Determination of the biaxial strain in the (111) plane that sets the mean nearest-neighbour distance of ScGa3 (Cu3Au type)

Target: a mean nearest-neighbour distance of 2.8167 Å for ScGa3 (Cu3Au type), within 0.0030 Å. Variable: biaxial strain in the (111) plane. Method: r2SCAN in the unnamed code. The available settings are restricted to -2.25, -1.5, -0.75 and 0 %.

Starting point: 0 %, with a result of 2.8836 Å.

So far the result is too high. It is known that stretching a crystal usually moves its atoms apart. The next setting is therefore -1.5 %, and it yields 2.8404 Å.

A straight line through the two latest results gives about -2.32 %. The nearest setting that can be used is -2.25 %. It gives 2.8187 Å.

The result matches 2.8167 Å within the tolerance. The search ends here.